To find a crystal with an elastic constant C33 of 294.82 GPa (tolerance 20.00 GPa) among 13 crystals that contain titanium, we calculated candidates individually with PET-OMat-S in UPET. Earlier calculations provide the formation energy for every candidate, as given below.

```
candidate    structure  formation energy (eV/atom)
TiTaVC3           I4mm                       −0.67
TiCu3            Fm-3m                       −0.07
Ti2Al3AgRu4       P4mm                       −0.60
TiRu2W          P4/mmm                       −0.27
Ti2AlMo         P4/mmm                       −0.34
TiNb2CoCu6        P4mm                        0.02
TiTlCuN2         P-4m2                       −0.32
Ti2AlNi2P          R3m                       −0.67
TiCuW           P4/nmm                       −0.13
CaTiB4C4          P4/m                       −0.24
Ti3Cu7Mo3          R3m                        0.06
TiTaNb2N4       P4/mmm                       −1.12
TiSi4GeN8          I-4                       −0.90
```

For crystals that contain titanium, earlier results indicate that the elastic constant C33 is mostly lower where the formation energy is higher. This served as a guide in the search.

With TiTlCuN2 as the first candidate, the elastic constant C33 is 80.19 GPa. The result falls short of the target. Moving to a lower formation energy, we calculated TiSi4GeN8 (−0.90 eV/atom) and obtained 294.54 GPa. With this result within the tolerance, the crystal meets the target of 294.82 GPa, and no further candidates were examined.